**Elastic constant C12 across crystals with the half-Heusler structure**

The aim is an elastic constant C12 of 91.02 GPa, within 3.00 GPa, among 12 crystals with the half-Heusler structure. Each candidate gets its own SevenNet-0 calculation in SevenNet 0.13.0. Previous calculations give these volumes per atom for the candidates.

```json
[
  {"candidate": "YRuBi", "volume per atom (Å³)": 24.321},
  {"candidate": "AlInCu", "volume per atom (Å³)": 18.911},
  {"candidate": "LuHgSn", "volume per atom (Å³)": 26.733},
  {"candidate": "LiMgBi", "volume per atom (Å³)": 24.053},
  {"candidate": "HfCoSi", "volume per atom (Å³)": 16.046},
  {"candidate": "AlCuAg", "volume per atom (Å³)": 17.464},
  {"candidate": "AlCuRh", "volume per atom (Å³)": 15.376},
  {"candidate": "AlCoNi", "volume per atom (Å³)": 13.687},
  {"candidate": "HfAgSn", "volume per atom (Å³)": 25.310},
  {"candidate": "TiNiGe", "volume per atom (Å³)": 15.278},
  {"candidate": "TaNiSi", "volume per atom (Å³)": 14.888},
  {"candidate": "MnNiAs", "volume per atom (Å³)": 14.467}
]
```

Previous data on crystals with the half-Heusler structure link a larger volume per atom to a lower elastic constant C12 in most cases, and that steers which candidate comes next.

1. The search starts with TaNiSi, whose elastic constant C12 comes out at 122.37 GPa.
2. Too high. Next is AlInCu, which has a larger volume per atom (18.911 Å³), giving 61.74 GPa.
3. A linear estimate from the last two results places the target near a volume per atom of 16.968 Å³. The closest remaining candidate is AlCuAg (17.464 Å³), which gives 90.13 GPa.

This is the crystal we were looking for, so the search stops here.